Goal: the pressure at which the lattice parameter c of CdPbS2 (P3m1) reaches 7.841 Å, within 0.005 Å. Calculations use r2SCAN in GPAW. The choice is limited to 0, 0.5, 1 and 2 GPa. Runs at other settings are not possible.

The search starts at 0.5 GPa, which gives 7.830 Å. Current value: too low. Since pressure usually shortens the lattice parameters, the search moves toward 0 GPa. The run at 0 GPa gives 7.854 Å. Result: no available setting fits. The target of 7.841 Å falls between 0 GPa and 0.5 GPa. Neither result is within the tolerance. Best result: 0.5 GPa, with 7.830 Å. A straight line between the two would hit the target near 0.27 GPa.